## Dependence of the minimum direct gap of TiNiSn (half-Heusler) on pressure

Target: a minimum direct gap of 1.72 eV ± 0.01 eV for TiNiSn (half-Heusler). Setting varied: pressure. Method: G0W0@PBE in VASP. The geometries come from a prior relaxation with r2SCAN. Runs are available only at 0, 2.5, 5 and 7.5 GPa.

A first calculation at 0 GPa yields 1.60 eV. With the first run at an end of the range and its result too low, the remaining candidates lie on one side. 2.5 GPa is run next and gives 1.64 eV. The last two results, joined by a straight line, point to about 7.5 GPa. We run the nearest available setting, 7.5 GPa, and obtain 1.72 eV. The result matches the target of 1.72 eV within the tolerance, so the search stops after three runs.